**Tuning the density of Rb2Se (antifluorite) by biaxial strain in the (110) plane**

At which biaxial strain in the (110) plane does the density of Rb2Se (antifluorite) reach 3.17 g/cm³, within 0.01 g/cm³? Calculations with PET-MAD-S 1.6 in UPET answer this. No settings other than 0, +0.8, +1.6 and +2.4 % are available for runs.

Starting at 0 % gives 3.20 g/cm³.

So far the result is too high, and because stretching a crystal usually lowers its density, the search moves to +0.8 %: 3.17 g/cm³.

This is within the tolerance. The search is complete after two runs.